**Search over biaxial strain in the (001) plane for a set density of YFe2Si2 (I4/mmm)**

Search for the biaxial strain in the (001) plane that brings the density of YFe2Si2 (I4/mmm) to 5.75 g/cm³, within 0.01 g/cm³, using PBEsol calculations in GPAW. Only -1, 0, +1 and +2 % can be run, and nothing else is available.

Run 1, at +2 %, gives 5.73 g/cm³. As the value is too low and stretching a crystal usually lowers its density, the search moves to +1 %. This gives 5.79 g/cm³. Result: no setting found. +1 % and +2 % bracket the target of 5.75 g/cm³ but both miss it by more than the tolerance, and no setting lies between them. Best is +2 % (5.73 g/cm³). Linear estimate for the target: about +1.7 %.